Adjusting strain along [0001] under uniaxial stress to reach a target volume per atom in Si3N4 (P6_3/m)

At which strain along [0001] under uniaxial stress does Si3N4 (P6_3/m) have a volume per atom of 10.538 Å³, to within 0.010 Å³? Calculations with PBEsol in VASP are used to answer this. At present, the calculations can be carried out at 0, +1, +2 and +3 % only.

The search begins at +3 %, which gives 10.667 Å³.

At present the value is too high. Physics tells us that stretching a crystal usually gives it more volume, so +2 % comes next. Its result is 10.604 Å³.

The linear estimate through the last two points is about +1.0 %. At +1 %, the nearest setting available, the result is 10.541 Å³.

That is close enough to 10.538 Å³, and the search stops after three runs.